Which of 10 crystals with the rutile structure has a density of 10.693 g/cm³, within 0.300 g/cm³? We calculate the density one candidate at a time with PBEsol in Quantum ESPRESSO 7.5. The mean atomic mass is already known for every candidate and is listed in the table below.

```
candidate,mean atomic mass (u)
CdH2,38.14
TaO2,70.98
VO2,27.65
CrO2,28.00
WO2,71.95
RhO2,44.97
K2O,31.40
TiS2,37.33
HgH2,67.54
OsSe2,116.06
```

For crystals with the rutile structure, earlier results indicate that the density is mostly higher where the mean atomic mass is higher, and the search made use of this.

The first candidate is TiS2, whose density comes out as 3.279 g/cm³.

The value falls short of the target, so the next candidate has a higher mean atomic mass. This is WO2, with 71.95 u, and it gives 10.865 g/cm³.

Since this result lies within the tolerance, the crystal is the one sought, and no further candidates were needed.